Question: which of 10 crystals that contain oxygen reaches a volume per atom of 14.381 Å³, within 0.300 Å³? I answer it one calculation at a time, with r2SCAN+D3(BJ) in VASP 6.6.1.

The mean atomic mass is known in advance for all candidates:

| candidate | mean atomic mass (u) |
|---|---|
| ZnSnO3 (R32) | 46.42 |
| Mg2H2O3 (P-3m1) | 14.09 |
| Ca2FeClO3 (P4/nmm) | 31.35 |
| Li2TeO3 (Cmm2) | 31.58 |
| SnO2 (CdI2 type) | 50.24 |
| SnO2 (P6_3mc) | 50.24 |
| HgO (P3_221) | 108.29 |
| Bi2O3 (Fd-3m) | 93.19 |
| MgSiO3 (Cmcm) | 20.08 |
| ZnCdSn2O4 (Pmm2) | 59.90 |

For crystals that contain oxygen, I know from earlier results that the volume per atom is mostly larger when the mean atomic mass is higher. I pick candidates accordingly. I start with ZnCdSn2O4. Its volume per atom comes out at 16.746 Å³. The result is above the target, so the next pick has a lower mean atomic mass. That is Ca2FeClO3, with 31.35 u, and it gives 14.163 Å³. This crystal meets the target. Done after two runs.